To find the share of Mg replaced by Ga at which MgZnSe2 (P3m1) has a lattice parameter c of 6.745 Å (within 0.003 Å), I ran a series of r2SCAN calculations with the unnamed plane-wave code. We can run the calculation at 0, 5.56, 11.11 and 25 % and at no other setting.

The search begins at 0 %, which gives 6.727 Å. The first run used the setting at the very end of the range, and its result was too low, so the search continued with the settings on the only side left, beginning with 5.56 %. It gave 6.731 Å. A straight line through the last two runs reaches the target at about 25.0 %. The nearest available setting is 25 %, which gives 6.780 Å. From a straight line through the last two runs, the target should be met at around 11.1 %. The closest setting is 11.11 %, and it gives 6.747 Å. This is close enough to the target of 6.745 Å, and the search ends after four runs.